The task is to find the biaxial strain in the (001) plane at which Si3Sn9O16 (C222) has an in-plane stress of 2.291 GPa, to within 0.600 GPa. Each run uses r2SCAN in the unnamed code. Runs can only be done at -3, -1.5, +1.5 and +3 %. Nothing in between is available.

A first run at +3 % gives a value of 4.731 GPa. So far the result is too high. It is known that more stretching needs more tensile stress. This points to -1.5 % as the next setting, and it gives -2.919 GPa.

The linear estimate from the last two runs puts the target near +1.6 %. We run at +1.5 %, the closest setting, and obtain 2.693 GPa. The target of 2.291 GPa is met within the tolerance, and the search finishes after three runs.